The aim is to find, among 11 crystals that contain vanadium, a crystal whose density is within 0.20 g/cm³ of 11.70 g/cm³. Each candidate is calculated in turn with PBEsol in VASP.

Each candidate's mean atomic mass, already known, is listed in the table.

```
candidate  structure  mean atomic mass (u)
ZrVWC2           R3m                  70.0
HfTi4VN6        P3m1                  42.1
V2GaC           R-3m                  45.9
Sr2VCoO6      P4/mmm                  38.1
HfVS4          P-4m2                  59.6
HfTaVC2          R3m                  86.9
NbVC2          Fd-3m                  42.0
V6InSn          Pm-3                  67.4
V3Al3N8           Pm                  24.7
Ta2VCN2           Pm                  75.5
Hf2NbVN4        Pmm2                  69.6
```

Among crystals that contain vanadium, a higher mean atomic mass has mostly gone with a higher density in earlier results. The choice is guided by this.

1. V2GaC comes first and gives 6.51 g/cm³.
2. Too low. The next candidate has a higher mean atomic mass: HfTaVC2, at 86.9 u, gives 11.78 g/cm³.

This result is within tolerance of the target, so this is the crystal sought.